Which of 13 crystals that contain silver has a longitudinal speed of sound of 3.107 km/s, within 0.050 km/s? Candidates are run in turn with PET-OMat-S in UPET.

The known mean atomic mass of each candidate is listed below.

| candidate | structure | mean atomic mass (u) |
|---|---|---|
| Al2Cu3Ag | P3m1 | 58.7 |
| CoAg3 | Cu3Au type | 95.6 |
| Co2Ag | I4/mmm | 75.2 |
| NiAg3 | Pmm2 | 95.6 |
| NiCu2Ag | R-3m | 73.4 |
| Co9Ag | Amm2 | 63.8 |
| In6NiCu2Ag3Au3 | R3 | 119.3 |
| NiCuAg2Sn2 | Immm | 95.9 |
| Na2In3AgS6 | C2/m | 57.6 |
| Al8Ag3Au4Pt | P1 | 95.2 |
| CaLi2Ag3 | P-3m1 | 62.9 |
| Li4AgCl5 | Immm | 31.3 |
| Ti3Ag | Cu3Au type | 62.9 |

Among crystals that contain silver, a higher mean atomic mass has mostly gone with a lower longitudinal speed of sound in earlier results, and the search uses this to choose the next candidate.

Starting with Ti3Ag, the calculated longitudinal speed of sound is 4.664 km/s.

The value exceeds the target. Next is In6NiCu2Ag3Au3, which has a higher mean atomic mass (119.3 u). Result: 3.137 km/s.

That matches the target of 3.107 km/s, so this crystal is the one sought. The search is complete after two runs.